I looked for a crystal with a band gap of 0.8 eV, within 0.1 eV, among 10 crystals that contain aluminium, working through them one at a time with r2SCAN in VASP 6.6.1.

For each candidate, the mean nearest-neighbour distance is known from earlier calculations. Here they are:

| candidate | structure | mean nearest-neighbour distance (Å) |
|---|---|---|
| Al8In2Sb4AsP5 | Cm | 2.460 |
| Al4CuPt | Cmmm | 2.524 |
| ScAl2Ga3N6 | P-4m2 | 1.940 |
| Al6CoPtRh4 | P4/mmm | 2.559 |
| Al5BO | C2 | 1.966 |
| TiAlBi2O6 | Fm-3m | 2.063 |
| Al5As2P3 | C2 | 2.388 |
| ScAlGa4In2As8 | Pm | 2.487 |
| Al6NiRh2Ru3 | Cmmm | 2.551 |
| ScAl2GaO6 | P-3m1 | 1.901 |

Among crystals that contain aluminium, a larger mean nearest-neighbour distance has mostly gone with a smaller band gap in earlier results, which helped decide which candidate to try.

The first candidate was ScAl2GaO6, with a band gap of 4.1 eV. This was too high, which called for a larger mean nearest-neighbour distance. I chose Al6NiRh2Ru3 at 2.551 Å, and the result was 0.0 eV. The value fell short, so I went on to Al5As2P3, whose mean nearest-neighbour distance of 2.388 Å is smaller. It came out at 1.8 eV. From a straight line through the last two results I estimated a mean nearest-neighbour distance of about 2.479 Å, and ScAlGa4In2As8, at 2.487 Å, was the closest one still untried. Its result was 0.5 eV. On a straight line through the previous two points the target falls at a mean nearest-neighbour distance of about 2.464 Å. Taking the nearest candidate left, Al8In2Sb4AsP5 (2.460 Å), gave 0.8 eV. This is therefore the crystal the search was meant to find, reached after five runs.